Search among crystals of space group P4/mmm for a target density

To identify which of 10 crystals of space group P4/mmm reaches a density of 8.21 g/cm³, within 0.20 g/cm³, the candidates are calculated in turn with PET-OMat-S in UPET 0.3.1. Values of the mean atomic mass are known for all candidates and are summarised below.

\begin{tabular}{lr}
\hline
candidate & mean atomic mass (u) \\
\hline
Al3Co2Rh & 50 \\
CoSi & 44 \\
AgPd & 107 \\
CoPdRu2 & 92 \\
LaPd2As2 & 100 \\
SrCoCO2 & 38 \\
AlTlSeS & 86 \\
Mn2Al3Co & 42 \\
Mn6Hg2CN & 76 \\
Mn3Zn2In & 68 \\
\hline
\end{tabular}

Among crystals of space group P4/mmm, a higher density is mostly seen where the mean atomic mass is higher, according to earlier results. This guides the selection.

As the first candidate, AlTlSeS is calculated, and its density comes out as 6.08 g/cm³.

This is too low, so a crystal with a higher mean atomic mass is taken next: LaPd2As2, with 100 u. It gives 8.32 g/cm³.

The target value of 8.21 g/cm³ is reached with this crystal, after two runs in total.